The aim is to find, among 11 point defects in crystals that contain selenium, one with a change in volume per atom of 0.614 %, within a tolerance of 0.100 %. The calculations use PBE+D3(BJ) in VASP 6.6.1 and are done one candidate at a time.

Earlier calculations give the distance to the site's neighbours for every candidate, as shown in the following table.

| candidate | crystal structure | defect | mean distance to neighbours (Å) |
|---|---|---|---|
| TaSn2Se6 | P-3m1 | Bi-doped, cell of 36 atoms | 2.8131 |
| WSeS | P6_3mc | Re-doped, cell of 24 atoms | 2.4684 |
| W2TeSe3 | P3m1 | 8.33% Sb | 2.7453 |
| TiSn2SeS5 | P3m1 | P-doped, cell of 36 atoms | 2.5895 |
| MgAl2Se2S2 | R-3m | Au-doped, −2.4% biaxial strain in the (0001) plane, cell of 28 atoms | 2.5778 |
| PtSe2 | CdI2 type | As-doped, +1.6% biaxial strain in the (0001) plane, cell of 27 atoms | 2.5254 |
| WMoSe2S2 | Pm | Sb-doped, cell of 24 atoms | 2.7428 |
| TeSe | P3_221 | P-doped, +1.6% biaxial strain in the (0001) plane, cell of 24 atoms | 2.5704 |
| Hf3SeS5 | P3m1 | As-doped, cell of 36 atoms | 2.6471 |
| Sb2Te2Se | R-3m | 14.3% I | 3.2278 |
| ZrHfSe3S | P3m1 | Te-doped, cell of 24 atoms | 2.8639 |

For point defects in crystals that contain selenium, earlier results suggest that a larger distance to the site's neighbours usually comes with a larger change in volume per atom, and the search follows this. First we calculate Au-doped MgAl2Se2S2, which gives 0.328 %. Too low. Moving to a larger distance to the site's neighbours, the search takes P-doped TiSn2SeS5, at 2.5895 Å, which returns -0.363 %. With P-doped TiSn2SeS5 the value moved the wrong way, despite its distance to the site's neighbours. Other factors matter too, and the search goes on. Since the value falls short of the target, Sb-doped WMoSe2S2 was taken next because of its larger distance to the site's neighbours of 2.7428 Å. The result is 0.672 %. That is within tolerance: Sb-doped WMoSe2S2 gives 0.672 %. The search is finished after three runs.